**Setting the density of NiSi2 (fluorite) by pressure**

For NiSi2 (fluorite), we look for the pressure that brings the density to 4.996 g/cm³, to within 0.020 g/cm³, using PBEsol calculations in Quantum ESPRESSO. For this, the options are 0, 4, 8, 12 and 16 GPa, with nothing outside that list.

At 12 GPa, the first result is 5.200 g/cm³.
The current value is too high. It is known that pressure raises the density, so 4 GPa is the sensible next setting. It gives 4.990 g/cm³.
This result is within tolerance, and the search is done.